Calculations with PBEsol in VASP were used to find the pressure at which CoNi2Cu2 (R3m) has a lattice parameter a of 2.432 Å, within 0.003 Å. No setting other than 0, 5, 10 and 15 GPa is accessible to the calculations.

We started at 0 GPa and obtained 2.467 Å. So far the result is too high. It is known that pressure usually shortens the lattice parameters. The search therefore moves to 10 GPa. There the value is 2.431 Å. This meets the tolerance. In total, the search required two runs.